# A target effective hole mass among crystals of space group Cm

Among 15 crystals of space group Cm, we look for one with an effective hole mass of 0.63 mₑ ± 0.08 mₑ. Candidates are calculated one by one with r2SCAN in GPAW. Table: band gap for each candidate, from earlier calculations.

```
candidate     band gap (eV)
CdCu2SiTe3Se          0.657
Ge6SnPbTe8            0.640
Si5PbC6               1.229
Cd6SeS5               1.427
CdCu2SiSeS3           1.224
HfSi2SnO8             3.879
ScAl3N4               4.082
In8AsP7               0.879
Al3SbAsP              1.049
Al3Ga3Sb4As2          0.786
Zn2CdHgTe4            0.854
Al5AsP4               1.845
Cd6TeSe5              0.823
MgSnS3                1.214
Pb4IBr7               2.847
```

Since earlier results for crystals of space group Cm mostly pair a larger band gap with a larger effective hole mass, the search is guided by the band gap.

The search starts with Cd6TeSe5, which gives 0.29 mₑ. The result is below the target. A larger band gap is needed, so Si5PbC6 (1.229 eV) comes next and gives 0.68 mₑ. The search is over: this is the crystal sought. Total: two runs.